Worked problem: a target formation energy among crystals that contain zinc

Question: which of the 11 crystals that contain zinc reaches a formation energy of -0.5458 eV/atom, within 0.1000 eV/atom? It is answered by calculating one candidate at a time with SevenNet-l3i5 in SevenNet.

The mean nearest-neighbour distance of each candidate is known from earlier calculations:

```
candidate          mean nearest-neighbour distance (Å)
MgZnSi2O6 (P2/m)                                  1.78
MgZnO2 (Pmn2_1)                                   1.99
Sr4MgZnN4 (Cmmm)                                  2.19
ScZnAlO4 (Imma)                                   1.98
ZnAlW2 (P4/mmm)                                   2.74
Zn2SnO4 (spinel)                                  2.04
Zn4Si3GeAs8 (C2)                                  2.40
MgZn2CdTe4 (Cm)                                   2.72
Mg3ZnSe4 (P4/mmm)                                 2.72
ZnGa2Te4 (I-4)                                    2.68
Sc2ZnO4 (R3m)                                     2.03
```

To choose the next candidate, use the trend seen earlier for crystals that contain zinc: those with a larger mean nearest-neighbour distance mostly have a higher formation energy.

The first candidate is Sc2ZnO4, with a formation energy of -2.8509 eV/atom. Too low. Next is ZnAlW2, chosen for its larger mean nearest-neighbour distance of 2.74 Å, and it gives 0.1555 eV/atom. Next comes ZnGa2Te4, whose mean nearest-neighbour distance of 2.68 Å is nearest to 2.57 Å, where a straight line through the last two results reaches the target. It gives -0.3954 eV/atom. The result lies above the target, so Zn4Si3GeAs8, whose mean nearest-neighbour distance is smaller at 2.40 Å, is tried. It gives -0.1585 eV/atom. With Zn4Si3GeAs8, the result moved away from the target, which the rule of thumb did not predict. Mean nearest-neighbour distance is not everything, and the search continues. To bring the value down, Sr4MgZnN4 is taken next, since its mean nearest-neighbour distance is smaller (2.19 Å). The result is -0.5501 eV/atom. This is the crystal that was looked for, so the search ends here.